The mean nearest-neighbour distance of CuScO2 (R-3m) is to be brought to 1.882 Å, within 0.001 Å, by adjusting the pressure. Each setting is calculated with PBEsol using VASP. Calculations are available only at the following settings: 0, 2.5, 5 and 7.5 GPa.

A first calculation at 7.5 GPa gives 1.868 Å.

It is known that pressure usually brings the atoms closer together. With the current value too low, the next run therefore uses 2.5 GPa and returns 1.882 Å. This value is acceptable, being within the tolerance, and the search concludes with two runs in all.